We seek, among 9 crystals of space group Cc, a crystal whose volume per atom is 15.0 Å³ to within 0.5 Å³. Each candidate is calculated in turn using r2SCAN in the unnamed plane-wave code. The candidates and their known mean atomic masses:

| candidate | mean atomic mass (u) |
|---|---|
| GaInTeS2 | 75.3 |
| ZnCd3HgSe5 | 99.8 |
| ScBS2O | 27.2 |
| InCuSeS | 72.3 |
| Ga3AsP2 | 57.7 |
| Ge2SiN4 | 32.8 |
| In3AsP2 | 80.2 |
| HfSiN2O | 50.1 |
| AlGaInAs3 | 72.7 |

For crystals of space group Cc, earlier results indicate that the volume per atom is mostly larger where the mean atomic mass is higher. The choice of candidates follows this trend.

A first calculation, for AlGaInAs3, yields a volume per atom of 24.5 Å³. The value exceeds the target, so the choice moves to a lower mean atomic mass. ScBS2O (27.2 u) gives 14.9 Å³. The search therefore ends with this crystal.